To identify the pressure giving a mean nearest-neighbour distance of 2.3397 Å (tolerance 0.0009 Å) for Si (I-43m), we performed SCC-DFTB calculations in DFTB+ at several settings. Runs are available at 0, 0.5, 1, 1.5 and 2 GPa and at no other settings.

The first run, at 1.5 GPa, gives 2.3348 Å.

The value obtained so far is too low. Since pressure usually brings the atoms closer together, the next run was made at 1 GPa, which gives 2.3394 Å.

With the target of 2.3397 Å now matched within the tolerance, the search ends after two runs.